This search looks for the strain along [010] under uniaxial stress at which SiGe6Pb (Amm2) reaches a density of 5.763 g/cm³, within 0.005 g/cm³. I ran the calculations with PBEsol+D3 in GPAW 26.7.0. Only the settings -1.6, -0.8, 0, +0.8 and +1.6 % are open to me for calculations.

The first run, at 0 %, gave 5.740 g/cm³. So far the result is too low. It is known that stretching a crystal usually lowers its density. On that basis I continued with −1.6 %, which gave 5.790 g/cm³. From a straight line through the last two runs I expected the target near −0.74 %. The run at −0.8 %, the nearest setting, gave 5.765 g/cm³. The result lies within the tolerance of the target, so no further runs are needed.